## Search for a target volume per atom among crystals of space group R-3m

Among 13 crystals of space group R-3m, I want the one whose volume per atom comes to 31.20 Å³ within 0.90 Å³. The volume per atom is calculated with r2SCAN in the unnamed plane-wave code, candidate by candidate.

For all candidates the mean atomic mass is known beforehand, as listed here:

\begin{tabular}{lr}
\hline
candidate & mean atomic mass (u) \\
\hline
Be3C2 & 10 \\
LaAgS2 & 78 \\
Cs & 133 \\
MgO & 20 \\
AuSi & 113 \\
Ga & 70 \\
Sn & 119 \\
Lu2AsP & 114 \\
Sb & 122 \\
Ti8C5 & 34 \\
LaCuTe2 & 114 \\
Te & 128 \\
Ge2TeS & 76 \\
\hline
\end{tabular}

My choice follows earlier results for crystals of space group R-3m, in which a higher mean atomic mass mostly came with a larger volume per atom. For AuSi, the first candidate, the volume per atom is 17.02 Å³. Too low, so next a crystal with a higher mean atomic mass: Te, at 128 u. It gives 32.39 Å³. Taking the last two results as a straight line, the target lies at a mean atomic mass near 127 u, so I calculate Sb (122 u) next: 31.55 Å³. That is the one. I stop here.